# Which biaxial strain in the (10-10) plane brings the volume per atom of TaNb3N4 (P-6m2) to a set value

The task is to find the biaxial strain in the (10-10) plane at which the volume per atom of TaNb3N4 (P-6m2) reaches 10.925 Å³, within 0.010 Å³. We answer it with MACE-MPA-0 calculations in MACE 0.3.16. Calculations are available only at 0, +0.5, +1 and +1.5 %, so the answer has to be chosen from among these settings.

The search opens with a run at +1 %, which gives 10.994 Å³. The result up to now is too high. It is known that stretching a crystal usually gives it more volume, so the setting should be changed in that sense, and we therefore try +0.5 %, obtaining 10.925 Å³. This meets the target of 10.925 Å³ within the tolerance, which ends the search.